This page tracks a search through 15 films with (111) faces for an electron affinity of 0.9 eV within 0.1 eV, with each candidate calculated separately in GPAW at the HSE06@PBE level. The crystal structures used here had been relaxed beforehand with PBEsol.

Below is the band gap of every candidate as obtained in earlier calculations.

| candidate | crystal structure | film | band gap (eV) |
|---|---|---|---|
| Si4Br(111) | – | 13 Å, H-capped, Br at the surface | 1.47 |
| CaClF(111) | – | 8 Å, F at the surface | 6.41 |
| Cs2HfCl6(111) | Fm-3m | 5.9 Å | 5.93 |
| Cs2ZrI6(111) | Fm-3m | 20.0 Å | 3.01 |
| Na3LiO2(111) | – | 13 Å, Li at the surface | 3.64 |
| Cs2TeI6(111) | Fm-3m | 6.7 Å | 2.29 |
| Na2S(111) | – | 11 Å, Na at the surface | 3.37 |
| SrCl2(111) | fluorite | 8.0 Å | 6.58 |
| CaICl(111) | – | 8 Å, I at the surface | 5.59 |
| C(111) | diamond | 8.2 Å, H-capped | 3.57 |
| Li2O(111) | – | 13 Å, Li at the surface | 4.32 |
| Na4Li2S3(111) | – | 11 Å, Li at the surface | 3.72 |
| Li8Ag2O5(111) | – | 13 Å, Ag at the surface | 1.31 |
| Mg2OsH6(111) | Fm-3m | 15.3 Å | 4.56 |
| Na4Ag2S3(111) | – | 11 Å, Ag at the surface | 1.81 |

To pick candidates, we rely on what earlier results for films with (111) faces show: those with a larger band gap mostly have a smaller electron affinity.

A first calculation for Na2S(111) gives an electron affinity of 1.4 eV. The target lies below this value. The next crystal should have a larger band gap, and Li2O(111), at 4.32 eV, is chosen. Its result is 0.9 eV. This is within the tolerance, so Li2O(111) is the answer, with a value of 0.9 eV.